### Searching films that contain aluminium for a target minimum direct gap

This part records a search among 10 films that contain aluminium for a minimum direct gap of 2.050 eV, within 0.060 eV. Each candidate was calculated on its own with PBE in Quantum ESPRESSO. Each candidate's mean nearest-neighbour distance is known from earlier calculations and is given in the following table.

```
candidate	crystal structure	film	mean nearest-neighbour distance (Å)
AlInO3(010)	Cc	6.1 Å	1.797
ScAlN2(110)	P4/mmm	4.3 Å	2.053
ScAlO3(100)	C2/m	12.5 Å	1.842
InAlN2(010)	Pmc2_1	11.6 Å	1.954
GaAlN2(100)	Pmn2_1	9.5 Å	1.872
Al2GaInN4(100)	I-4	6.9 Å	1.875
YScAlN3(11-20)	P3m1	9.6 Å	2.051
Sc2AlN3(10-10)	P-3m1	8.1 Å	2.008
Al2GaInP4(010)	Cm	9.9 Å	2.383
Al4GeO8(001)	C2/m	22.8 Å	1.808
```

Among films that contain aluminium, the earlier calculations mostly pair a larger mean nearest-neighbour distance with a smaller minimum direct gap. I applied this rule only to films that contain aluminium when choosing the next candidate.

I calculated Sc2AlN3(10-10) first. The result was 0.856 eV. Too low. I picked Al4GeO8(001) next, with a smaller mean nearest-neighbour distance of 1.808 Å, and obtained 1.935 eV. The value lies below the target, so I went on to AlInO3(010), whose mean nearest-neighbour distance is smaller (1.797 Å). It gave 2.058 eV. The value is close enough to 2.050 eV, so this crystal is the one I wanted, found after three runs.